### Locating a crystal of a given Young's modulus among crystals of three elements

The target is a Young's modulus of 50 GPa, within 10 GPa, among 12 crystals of three elements. We evaluate the candidates singly with PBEsol in VASP 6.6.1. Previous calculations supply the volume per atom for each candidate, listed here.

| candidate | volume per atom (Å³) |
|---|---|
| Nb6SnSb (Pm-3) | 18.0 |
| BeCd3Te4 (P-43m) | 30.8 |
| KSbF6 (Fm-3m) | 23.2 |
| KAuSe (Cmcm) | 29.3 |
| FeCo2Si (Heusler) | 10.7 |
| RbZn4As3 (P4/mmm) | 21.8 |
| Cs2NaBr3 (P-3m1) | 38.9 |
| Ga2In3P5 (Imm2) | 23.1 |
| Si3Ge3N8 (C2) | 10.4 |
| BaIr2P2 (I4/mmm) | 19.4 |
| ZrZnAg2 (Heusler) | 17.2 |
| TaVC2 (P4/mmm) | 10.0 |

Earlier results for crystals of three elements show that those with a larger volume per atom mostly have a lower Young's modulus. This guides the choice of candidates.

The search starts with Cs2NaBr3 and yields 16 GPa. Too low. The next candidate, BeCd3Te4, has a smaller volume per atom (30.8 Å³) and yields 47 GPa. That matches the target of 50 GPa, and the search stops after two runs.